## A target band gap among crystals of space group P-3m1

The aim is to find which of 11 crystals of space group P-3m1 has a band gap of 0.802 eV to within 0.200 eV. Candidates are taken one at a time and calculated with PBEsol+D3 in SIESTA.

Earlier calculations provide the formation energy of every candidate, as summarized in the following table.

| candidate | formation energy (eV/atom) |
|---|---|
| NaAg3C2O6 | -0.971 |
| Rb3BrCl2 | -2.249 |
| La2O3 | -3.609 |
| Cs3BrCl2 | -2.329 |
| Mg3H4O5 | -2.138 |
| Na3BrCl2 | -2.029 |
| MgZnO2 | -2.251 |
| AlGaAg2O4 | -1.812 |
| MgB2Br8 | -0.898 |
| MgB2I8 | -0.550 |
| MgB2Cl8 | -1.216 |

In crystals of space group P-3m1, as earlier results show, the band gap mostly decreases as the formation energy becomes higher. This served as our guide in the search.

1. Our first candidate, MgB2Br8, gives a band gap of 1.964 eV.
2. The result is above the target. We therefore pick MgB2I8, whose formation energy is higher at -0.550 eV/atom, and obtain 0.653 eV.

This is the crystal we were looking for, so the search ends here.